A band gap of 0.8 eV, within 0.1 eV, is wanted from one of 9 crystals of space group Imm2 that contain nitrogen. Calculations with WC in FLEUR test the candidates one after another. All crystal structures had been relaxed with PBEsol before these calculations.

The table gives the known mean atomic mass of each candidate.

| candidate | mean atomic mass (u) |
|---|---|
| Ta5MoC3N3 | 89.9 |
| HfTiWN3 | 75.4 |
| Al2GaP2N | 33.3 |
| ZrHfTiN3 | 59.9 |
| AlIn2N3 | 49.8 |
| ZrHfNbN3 | 67.4 |
| YSc2In2N5 | 47.8 |
| Sc2AlN3 | 26.5 |
| TaNbN2 | 75.5 |

Earlier results for crystals of space group Imm2 that contain nitrogen link the two properties: a higher mean atomic mass usually means a smaller band gap. We use this to choose.

ZrHfTiN3 is tried first. Its band gap is 0.0 eV. Since the value is too low, the next candidate has a lower mean atomic mass. That is Al2GaP2N, with 33.3 u. Its result is 0.8 eV. That matches the target of 0.8 eV. The search ends here.